For CsRbCl2 (P-3m1), the aim is to find the thickness of a film with (10-10) faces at which the ionisation energy comes to 6.036 eV within 0.010 eV. Calculations with PBEsol, carried out in GPAW 26.7.0, settle the matter. Runs are possible at no settings other than 4, 8, 12 and 16 Å, so the question can be answered only to within the spacing of this set.

At 8 Å, the starting point, the result is 6.269 eV. The value is above the target, and a single run leaves open which way to go. A further run is therefore made at 4 Å, with the result 6.031 eV. With this value inside the tolerance, the search comes to an end.